The mean nearest-neighbour distance as a criterion for choosing among crystals that contain copper

The task is to find a crystal with a mean nearest-neighbour distance of 2.123 Å, within 0.030 Å, among 13 crystals that contain copper. Each candidate is calculated separately with PBEsol in CP2K.

For each candidate, the mean atomic mass is known in advance, as listed below.

| candidate | structure | mean atomic mass (u) |
|---|---|---|
| CuAuSn2 | P3m1 | 124 |
| TaCu2BrN2 | P-6m2 | 69 |
| CuRu3 | Pmm2 | 92 |
| ScCuW2O8 | C2/c | 50 |
| CuI | zinc blende | 95 |
| NiCu4Sn | C2 | 72 |
| AlCu2W | P4/mmm | 84 |
| KCuTe | P4/nmm | 77 |
| CdCuSn2O6 | R3 | 51 |
| CdCu2SnSe4 | I-42m | 84 |
| CuBiTe2 | R-3m | 132 |
| V7Cu | I4/mmm | 53 |
| InCuTe2 | R3m | 108 |

In earlier results for crystals that contain copper, the mean atomic mass and the mean nearest-neighbour distance mostly rise together, so a higher mean atomic mass points to a larger mean nearest-neighbour distance. This rule informs the choice.

1. The search starts with InCuTe2. The result is 2.647 Å.
2. The result exceeds the target. We therefore turn to TaCu2BrN2, whose mean atomic mass of 69 u is lower. Its value is 2.138 Å.

This value is close enough to the target of 2.123 Å. The search among the crystals ends here.